Question: at which biaxial strain in the (0001) plane does the strain normal to the plane of SnSeS (P3m1) reach -2.842 %, within 0.300 %? Calculations with rev-vdW-DF2 in VASP answer it. Runs are possible only at -2.4, -1.2, +1.2 and +2.4 %.

A run at +1.2 % opens the search with -1.370 %.

With the value too high, the search turns to +2.4 %, because a crystal that is stretched in a plane usually gets thinner across it. The run gives -2.882 %.

This lies within the tolerance, so the search ends after two runs.

Interpolation between the runs gives about +2.37 % for exactly -2.842 %.